# Which of the barium-doped crystals has the wanted maximum gap near the Fermi level?

Using r2SCAN in VASP, we search 14 barium-doped crystals for one with a maximum gap near the Fermi level of 0.829 eV, allowing a deviation of 0.200 eV. Candidates are calculated one at a time. The distance to the site's neighbours of each candidate is known from earlier calculations and is listed below.

| candidate | crystal structure | defect | mean distance to neighbours (Å) |
|---|---|---|---|
| Rb2ZnNiCl6 | P-3m1 | Ba-doped, cell of 30 atoms | 3.465 |
| Rb2KAu3Sb2 | R-3m | Ba-doped, cell of 32 atoms | 4.064 |
| CsRbH2 | P4/mmm | Ba-doped, cell of 32 atoms | 2.913 |
| RbYS2 | R-3m | Ba-doped, cell of 28 atoms | 3.220 |
| PbF2 | fluorite | Ba-doped, cell of 24 atoms | 2.640 |
| K2TaNbO6 | Fm-3m | Ba-doped, cell of 40 atoms | 2.819 |
| K4CdAs2 | R-3m | Ba-doped, cell of 28 atoms | 3.766 |
| LiTaO3 | R3c | Ba-doped, cell of 40 atoms | 2.463 |
| Sr4Te3S | Pm-3m | Ba-doped, cell of 32 atoms | 3.364 |
| CsCdF3 | cubic perovskite | Ba-doped, cell of 40 atoms | 2.949 |
| YNbNi2Sn2 | R3m | Ba-doped, cell of 24 atoms | 3.141 |
| LaYAl2O6 | R32 | Ba-doped, cell of 40 atoms | 2.579 |
| Hf3N4 | I-43d | Ba-doped, cell of 28 atoms | 2.672 |
| KLaO2 | R-3m | Ba-doped, cell of 28 atoms | 2.645 |

In earlier results for barium-doped crystals, the distance to the site's neighbours and the maximum gap near the Fermi level mostly move in opposite directions, so a larger distance to the site's neighbours points to a smaller maximum gap near the Fermi level. This guides the choice. For Ba-doped Hf3N4, the first candidate, the calculated maximum gap near the Fermi level is 1.699 eV. Since the result is above the target, we look for a larger distance to the site's neighbours. Ba-doped CsRbH2, at 2.913 Å, gives 2.805 eV. With Ba-doped CsRbH2, the value moved away from the target. The rule of thumb does not hold here, which means the distance to the site's neighbours is not all that counts. We continue. Since the result is above the target, we look for a larger distance to the site's neighbours. Ba-doped Rb2ZnNiCl6, at 3.465 Å, gives 2.150 eV. That is too high. Moving to a larger distance to the site's neighbours, we take Ba-doped K4CdAs2, whose distance to the site's neighbours is 3.766 Å. Its result is 0.952 eV. This crystal is the one we were looking for, so the search ends after four runs.